At which thickness of a film with (11-20) faces does the mean nearest-neighbour distance of MgGeN2 (P3m1) reach 1.8773 Å, within 0.0007 Å? Runs with MACE-MPA-0 in MACE 0.3.16 answer this. Runs are restricted to 6.4, 9.6, 12.8 and 16 Å, and the search is confined to these settings.

The search begins at 16 Å, with a result of 1.8803 Å. The opening run, at the extreme setting, gave a value above the target. That leaves settings on a single side, and 12.8 Å came next, with a result of 1.8771 Å. This is within the tolerance. The search is complete after two runs.